# Finding the biaxial strain in the (0001) plane at which ZrSiC2 (R3m) reaches a target minimum direct gap

We want the biaxial strain in the (0001) plane at which ZrSiC2 (R3m) has a minimum direct gap of 2.241 eV, give or take 0.010 eV. To find it we run GLLB-SC calculations with GPAW. Before any of this, the structures had been relaxed with a different method, PBEsol. Now, runs can be done at 0, +1.2, +2.4 and +3.6 %, but not at any other setting.

We start at 0 %, which gives 2.045 eV. An extreme setting was tried first, and its value is too low. The search therefore moves to the remaining side, starting with +2.4 %, which yields 2.241 eV. This lands close enough to 2.241 eV, so we are done after two runs.